## Which of the crystals of space group Cmmm that contain iridium has the wanted volume per atom

Using PBEsol in Quantum ESPRESSO, we calculate the volume per atom of 11 crystals of space group Cmmm that contain iridium one by one until a value of 13.613 Å³, within 0.200 Å³, is found.

The table below gives the mean atomic mass of each candidate, which is known beforehand.

```
candidate,mean atomic mass (u)
Al4CuPt2Ir,94.2
AgIr3,171.1
AgIr,150.0
TiIrO4,50.7
Al8Ni5Cu2Ir,51.8
IrWO4,73.3
Cu3Ir,95.7
Al4CoIr,59.8
Al8CoRh2IrRu4,67.3
Al4NiCuIr2,76.8
IrRu,146.6
```

To guide the choice, we rely on earlier results for crystals of space group Cmmm that contain iridium: in these, a higher mean atomic mass is mostly found together with a larger volume per atom.

The first candidate is Al8Ni5Cu2Ir. Its volume per atom is 12.245 Å³. The result lies below the target, and we therefore turn to a crystal with a higher mean atomic mass: Al4CuPt2Ir, whose mean atomic mass is 94.2 u. It gives 13.729 Å³. This crystal therefore meets the target of 13.613 Å³ within the tolerance, and the search ends after two runs.